We want the biaxial strain in the (110) plane at which Ge (diamond) has a density of 4.916 g/cm³. A deviation of up to 0.020 g/cm³ is acceptable. The calculations use PBE in GPAW 26.7.0. Only the settings -1.5, 0, +1.5 and +3 % are available for the calculations.

We begin at +3 %. The result is 4.810 g/cm³. We have a value that is too low. It is known that stretching a crystal usually lowers its density. That points the search toward +1.5 %. With +1.5 % we obtain 4.913 g/cm³. This is within the tolerance. The search ends here.